**Which of the crystals of space group P-4m2 that contain arsenic has the wanted minimum direct gap**

There are 13 crystals of space group P-4m2 that contain arsenic to choose from. We look for one with a minimum direct gap of 2.061 eV, within 0.070 eV, calculating one candidate at a time with HSE06 in VASP. The crystal structures had been relaxed beforehand with a different method, r2SCAN. The mean atomic mass of every candidate is already known. The table lists it.

| candidate | mean atomic mass (u) |
|---|---|
| AlGa2InAs4 | 73 |
| In3AgAs2Te2 | 107 |
| Al7GaAs8 | 54 |
| AlGaIn2As4 | 78 |
| ZnSnAs2 | 83 |
| Ga3AsP2 | 58 |
| Al3AuAs2Se2 | 73 |
| In3AsP2 | 80 |
| Al3AsP2 | 36 |
| AlInSbAs | 85 |
| AlInAs2 | 73 |
| Al5GaAs6 | 55 |
| LiAl3As2Se2 | 49 |

Among crystals of space group P-4m2 that contain arsenic, a higher mean atomic mass has in earlier results mostly gone together with a smaller minimum direct gap. The search draws on this tendency.

1. A first calculation for In3AsP2 gives a minimum direct gap of 1.042 eV.
2. The result falls short of the target. We therefore turn to Al7GaAs8, whose mean atomic mass of 54 u is lower. Its value is 2.108 eV.

This value is close enough to the target of 2.061 eV. The search among the crystals ends here.